**Finding the thickness of a film with (110) faces that gives BaS (rock salt) a chosen ionisation energy**

At what thickness of a film with (110) faces does the ionisation energy of BaS (rock salt) reach 3.13 eV, to within 0.01 eV? We answer this with calculations using revPBE+D3 in SIESTA. The runs are restricted to 6.7, 11.2, 15.7 and 20.2 Å, and no other settings can be used.

A first run at 20.2 Å yields 3.15 eV.

At the extreme setting the value is too high. With no setting further out to try, the search has to continue on the opposite side, and 15.7 Å is the next candidate. Its result is 3.13 eV.

The target of 3.13 eV is met within the tolerance, and the search ends here.